## Searching crystals of space group Pm that contain phosphorus for a chosen volume per atom

The task is to find, among 11 crystals of space group Pm that contain phosphorus, one with a volume per atom of 22.260 Å³, give or take 0.500 Å³. Each candidate is calculated in turn with MACE-MPA-0 in MACE.

The mean atomic mass of each candidate is known in advance, as the table shows:

```
candidate     mean atomic mass (u)
Al2Ga4Sb2PN3                 54.11
AlGa2InP2N2                  46.40
Fe6Ni2AsP3                   51.69
Si3P2N2                      24.89
Al4Ga4P3N5                   34.36
Al2GaInPN3                   38.94
Al4As3P                      45.46
Al2Ga2PN3                    33.30
Al6As4PN                     42.21
MnNiB2P2                     32.87
AlGa7Sb2P6                   59.03
```

In earlier results for crystals of space group Pm that contain phosphorus, those with a higher mean atomic mass mostly had a larger volume per atom. This rule shapes which candidate comes next.

First up is Al2GaInPN3, with a result of 15.579 Å³. That is too low, so the next candidate should have a higher mean atomic mass. The choice is Al2Ga4Sb2PN3, whose mean atomic mass is 54.11 u. It gives 19.349 Å³. The result falls short. We turn to a crystal with a higher mean atomic mass: AlGa7Sb2P6, at 59.03 u. Its result is 23.031 Å³. The search ends here without a match. Judging by the results so far and the rule that guided the search, the wanted crystal should have a mean atomic mass between 54.11 u and 59.03 u. None of the untried candidates falls in that range. The closest result came from AlGa7Sb2P6, with 23.031 Å³.